### Target ionisation energy within a set of films that contain sulfur

Among 16 films that contain sulfur, one is sought whose ionisation energy equals 5.1 eV to within 0.1 eV. Calculations with r2SCAN in the unnamed code are made for a single candidate at a time.

The candidates and their band gap, as obtained in earlier calculations, are tabulated below.

| candidate | crystal structure | film | band gap (eV) |
|---|---|---|---|
| Zn2SeS(11-20) | P3m1 | 3.9 Å | 3.43 |
| KAgSb2S4(100) | C2 | 10.2 Å | 1.69 |
| ZnAlPS(11-20) | R3m | 17.2 Å | 2.24 |
| AgSbS(100) | Pnma | 18.5 Å | 0.43 |
| CaSO4(100) | Cmcm | 10.5 Å | 6.42 |
| Cd3Hg2SeS4(100) | I-4m2 | 8.3 Å | 1.29 |
| Cd3SeS2(100) | Imm2 | 4.2 Å | 2.42 |
| CdSO4(100) | Pmn2_1 | 13.0 Å | 3.62 |
| Zn2Cd3Te3S2(11-20) | R3m | 6.4 Å | 2.06 |
| Ag2S(100) | P4_32_12 | 4.5 Å | 0.80 |
| ZnHg2TeS2(100) | Imm2 | 4.3 Å | 1.93 |
| Zn3Hg2SeS4(11-20) | R3m | 4.0 Å | 2.24 |
| Be4CdSe2S3(11-20) | R3m | 5.4 Å | 2.89 |
| Li5Ga5Te8S2(11-20) | – | 11 Å, S at the surface | 1.15 |
| NaCrS2(11-20) | R-3m | 7.1 Å | 0.58 |
| AlCu2BS4(100) | I-4 | 7.6 Å | 1.46 |

For films that contain sulfur, previous results indicate that the ionisation energy is mostly higher where the band gap is larger, and the search makes use of this.

Li5Ga5Te8S2(11-20) is taken first, and its ionisation energy is 5.4 eV. Since the result is above the target, NaCrS2(11-20) is chosen next for its smaller band gap of 0.58 eV. Its result is 4.6 eV. Linear estimate from the last two results: band gap about 0.94 eV. Closest remaining candidate: Ag2S(100), at 0.80 eV. Result: 5.1 eV. That matches the target of 5.1 eV to within tolerance, so this crystal is the one sought, found after three runs.